Target: a band gap of 0.72 eV (within 0.02 eV) for Bi3SbTe6 (single layer). The biaxial strain in its plane is varied and each setting is calculated with PBEsol in GPAW. Calculations are available only at -2.4, -1.2, 0, +1.2 and +2.4 %.

The search begins at 0 % with a result of 0.82 eV. The value lies above the target, and a probe at −1.2 % follows to find the direction. It returns 0.92 eV. A straight line through the last two runs reaches the target at about +1.2 %. The nearest available setting, +1.2 %, gives 0.71 eV. The result meets the target of 0.72 eV within the tolerance. The search is complete.

The table that follows lists each run described above, in order.

```
strain (%)  band gap (eV)
0                    0.82
−1.2                 0.92
1.2                  0.71
```